AlSb (zinc blende): finding the share of Sb replaced by P that gives the wanted bulk modulus

The task is to find the share of Sb replaced by P that brings the bulk modulus of AlSb (zinc blende) to 75.40 GPa, within 2.00 GPa. Calculations with PBEsol in VASP 6.6.1 answer it. At present the workflow accepts just the settings 0, 25, 50, 75 and 100 %.

We start at 50 % and get 67.37 GPa. Too low so far. To learn which way to go, we add a run at 25 %, which gives 60.25 GPa. The last two runs define a straight line that meets the target at roughly 78 %. We take 75 %, the nearest available setting, and obtain 76.00 GPa. This is within the tolerance, so the search ends.